We want the share of Rb replaced by Na that brings the volume per atom of Rb (bcc) to 63.0 Å³, with a tolerance of 3.0 Å³. To find it, we run calculations with PET-OMat-S in UPET at several settings. The available settings are limited to 0, 50, 75 and 100 %.

Run one is at 100 % and yields 36.9 Å³. We began at one end of the range and got a value below the target. The search can only continue in one direction now. Trying 50 % gives 61.8 Å³. The result falls within the tolerance, so the search is finished after two runs.